**Locating the strain along [0001] under uniaxial stress at which In2SbP (R3m) attains a given uniaxial stress**

We seek the strain along [0001] under uniaxial stress at which the uniaxial stress of In2SbP (R3m) equals 0.332 GPa to within 0.030 GPa. The calculations use CHGNet 0.3.0 as implemented in the chgnet package. Runs are limited to -1.5, -0.75, +0.75 and +1.5 %, and no intermediate settings are available.

Starting at +0.75 %, we obtain 0.225 GPa. Physically, more stretching needs more tensile stress. As the value so far is too low, the next run was made with +1.5 %, which yields 0.332 GPa. The result is within the tolerance of the target value, so no further runs are needed.